The target is a minimum direct gap of 1.44 eV for Be4TeO7 (F-43m), with a tolerance of 0.02 eV. The setting varied is the pressure. Each run uses PBEsol in FLEUR. Calculations are available only at 0, 3, 6 and 12 GPa.

The starting point is 3 GPa. There the value is 1.56 eV.

The value so far is above the target. The direction of change is not yet known. A second run at 6 GPa gives 1.67 eV.

A linear estimate from the last two runs puts the target near −0.3 GPa. The closest setting that can be used is 0 GPa. The run there gives 1.44 eV.

This value is close enough to the target. The search is complete.

For reference, the following table gives every run in the order in which it was made.

<table>
<tr><th>pressure (GPa)</th><th>minimum direct gap (eV)</th></tr>
<tr><td>3</td><td>1.56</td></tr>
<tr><td>6</td><td>1.67</td></tr>
<tr><td>0</td><td>1.44</td></tr>
</table>